**Adjusting biaxial strain in the (110) plane to reach a target density of states near the Fermi level in Fe2CoNi (P4/mmm)**

For Fe2CoNi (P4/mmm), the question is which biaxial strain in the (110) plane gives a density of states near the Fermi level of 1.079 states/eV per atom, with a tolerance of 0.007 states/eV per atom. The runs use PBEsol in GPAW 26.7.0. Calculations are available only at -4.5, -3, -1.5 and 0 %.

At 0 %, the first calculation gives 1.173 states/eV per atom. At the first setting, which lies at the edge of the range, the value was too high. The search continues on the only side left, with -1.5 %, and the result is 1.135 states/eV per atom. Going further in the same direction, the next run is at -4.5 %, which gives 1.042 states/eV per atom. The last two runs, joined by a straight line, point to about -3.3 %. The nearest setting on offer is -3 %. It gives 1.082 states/eV per atom. This meets the target of 1.079 states/eV per atom within the tolerance, which ends the search.

Each of the runs described so far appears in the table below, in the order in which it was carried out.

```
strain (%)  DOS within 0.2 eV of the Fermi level (states/eV per atom)
0                                                               1.173
-1.5                                                            1.135
-4.5                                                            1.042
-3                                                              1.082
```